Calculations with PET-OMat-S in UPET were used to find the biaxial strain in the (010) plane that brings the volume per atom of Fe3NiB4 (Pm) to 7.959 Å³ within 0.010 Å³. Calculations are available only at 0, +0.8, +1.6 and +2.4 %.

A first run was made at 0 %. It gives 7.934 Å³. The result is too low. The side of the next step is fixed by the fact that stretching a crystal usually gives it more volume, and the run at +1.6 % gave 8.076 Å³. Since the results at 0 % and +1.6 % bracket the target, +0.8 % was chosen next. It gives 8.005 Å³. The search ends without a setting within the tolerance. The target of 7.959 Å³ falls between the results at 0 % and +0.8 %, which are neighbours. Of these, 0 % comes closest with 7.934 Å³. A linear estimate puts the target at about +0.28 %.